We look for the biaxial strain in the (001) plane that brings the volume per atom of Zr5HfAgAu2 (Fmm2) to 20.545 Å³. A deviation of 0.020 Å³ is allowed. The method is PBEsol, in VASP. We can run the calculation at 0, +1.5, +3 and +4.5 % only.

Start at 0 %. The result is 20.387 Å³. So far the value is too low. Since stretching a crystal usually gives it more volume, we move to +3 %. The result is 20.692 Å³. The last two runs give a straight line. It reaches the target at about +1.6 %. We run at +1.5 %, the nearest setting, and get 20.546 Å³. The value lies within the tolerance, so we stop.